Which pressure gives Zn6WO8 (Fm-3m) a change in volume per atom of -5.1 %, to within 0.2 %? This is determined by calculations with r2SCAN+rVV10 in the unnamed plane-wave code. Runs are possible at 2, 4, 6 and 8 GPa only.

The first run, at 2 GPa, gives -1.4 %. Because the first run sat at the edge of the range and its value was too high, the search can only move in one direction. 6 GPa is next and yields -4.0 %. The last two results, joined by a straight line, reach the target at about 7.7 GPa. At 8 GPa, the nearest available setting, the result is -5.1 %. That meets the target of -5.1 %. Search complete.